**Search for a chosen Young's modulus among crystals of space group Pm-3m that contain fluorine**

The search looks among 11 crystals of space group Pm-3m that contain fluorine for one with a Young's modulus of 32 GPa, within 2 GPa. Each candidate is calculated in turn with PBEsol in VASP.

Earlier calculations give the formation energy of each candidate. The table below lists them.

```
candidate  formation energy (eV/atom)
Cd3PbF8                       -2.2083
Rb4I3F                        -1.7613
Na4I3F                        -1.5493
Rb4IF3                        -2.1570
K4BrF3                        -2.3439
SrPb3F8                       -2.7642
CsNa3F4                       -2.4662
K4H3F                         -0.8389
Cs4H3F                        -0.8136
Ca3CdF8                       -3.5165
Na4H3F                        -0.8322
```

Earlier results for crystals of space group Pm-3m that contain fluorine suggest a rule. A higher formation energy mostly comes with a lower Young's modulus. Candidates were chosen with this in mind.

1. The first calculation, for Cd3PbF8, gives 73 GPa.
2. This is too high. A crystal with a higher formation energy is next. This is K4H3F, with a formation energy of -0.8389 eV/atom. It gives 31 GPa.

This is the crystal that was looked for. No further crystals were checked.